**A target effective hole mass among crystals of two elements**

Among 12 crystals of two elements, we looked for one with an effective hole mass of 1.15 mₑ, allowing 0.03 mₑ, and evaluated the candidates one by one with rSCAN in Quantum ESPRESSO. We took structures that had already been relaxed with r2SCAN.

Earlier calculations provide the minimum direct gap for the candidates, as summarised in the table.

| candidate | minimum direct gap (eV) |
|---|---|
| AgI (zinc blende) | 1.7 |
| LiCl (rock salt) | 7.1 |
| Li3N (P6_3/mmc) | 2.7 |
| AgCl (rock salt) | 3.5 |
| SiC (wurtzite) | 4.5 |
| Li3P (P6_3/mmc) | 2.5 |
| ZnS (wurtzite) | 2.7 |
| NaBr (rock salt) | 4.8 |
| CaO (rock salt) | 4.6 |
| SrO2 (I4/mmm) | 3.5 |
| CuI (zinc blende) | 1.7 |
| Si3N4 (P6_3/m) | 5.2 |

In earlier results for crystals of two elements, the effective hole mass was mostly larger where the minimum direct gap was larger. The search uses this as a guide.

Starting with ZnS, we obtain 0.47 mₑ. As this falls short of the target, we moved to CaO, a crystal with a larger minimum direct gap (4.6 eV), which gives 0.87 mₑ. Since the result is too low, we chose Si3N4, whose minimum direct gap is larger at 5.2 eV, and obtained 1.02 mₑ. The result is under the target, so the next choice was LiCl, with its larger minimum direct gap of 7.1 eV. It gives 1.15 mₑ. That is close enough to the target, 1.15 mₑ, and the search ends with this crystal after four runs.